### Which strain along [11-20] under uniaxial stress gives AlGaIn2O6 (R3) the wanted volume per atom

The target is a volume per atom of 10.701 Å³ for AlGaIn2O6 (R3), within 0.010 Å³, and the setting to find is the strain along [11-20] under uniaxial stress. The runs used MACE-MPA-0+D3(BJ) in MACE. We can only run the calculations at -3, -1.5, 0, +1.5 and +3 %.

The first run, at 0 %, gives 10.778 Å³. The value so far is too high. Since stretching a crystal usually gives it more volume, the next run was -3 %, which gave 10.674 Å³.

With the target between the results at -3 % and 0 %, the next setting is -1.5 %, giving 10.723 Å³. There is no setting that meets 10.701 Å³ within the tolerance. The results for the neighbouring settings -3 % and -1.5 % lie on either side of it, and neither is close enough. -1.5 % is the closer one, at 10.723 Å³. Joining the two results with a straight line gives about -2.2 % for the target.